Goal: find the strain along [100] under uniaxial stress at which the transverse strain of ReMo3S8 (Imm2) reaches 0.49 %, within 0.05 %. Calculations with PBE+D3(BJ) in VASP answer this. We can run at -2.4, -1.2, +1.2 and +2.4 %, nothing in between.

A first calculation at +2.4 % yields −0.55 %. A crystal that is stretched in one direction usually shrinks across it. With the current value too low, that points to −1.2 %, which gives 0.26 %. A straight line through the last two runs reaches the target at about −2.2 %. The nearest available setting is −2.4 %, which gives 0.52 %. Close enough to 0.49 %, and the search stops here.